Which biaxial strain in the (0001) plane gives GaIn3Se4 (P3m1) the band gap we want?

Using GLLB-SC in GPAW, I look for the biaxial strain in the (0001) plane at which the band gap of GaIn3Se4 (P3m1) equals 0.74 eV, within 0.02 eV. For the structures themselves I relied on a prior relaxation with rev-vdW-DF2. Keep in mind that the calculations cover just -0.5, 0, +0.5 and +1 %. Values in between were not computed.

At 0 %, the first result is 0.87 eV. I am above the target and do not yet know in which direction to go. At -0.5 % I get 0.98 eV. The linear estimate from the last two runs is about +0.59 %. I use +0.5 %, the nearest available setting, which gives 0.75 eV. The result lies within the tolerance, so I am done after three runs.